At what share of Ga replaced by Sc does the volume per atom of GaCuO2 (R-3m) reach 10.89 Å³, within 0.08 Å³? Calculations with PET-OMAD-S in UPET answer this. The choice of setting is limited to 0, 33.3, 66.7 and 100 %.

We start at 33.3 % and get 11.45 Å³.

The value is too high. One run cannot tell the direction. We try 0 % next and get 10.91 Å³.

That is within the tolerance, so no further run is needed. Total: two runs.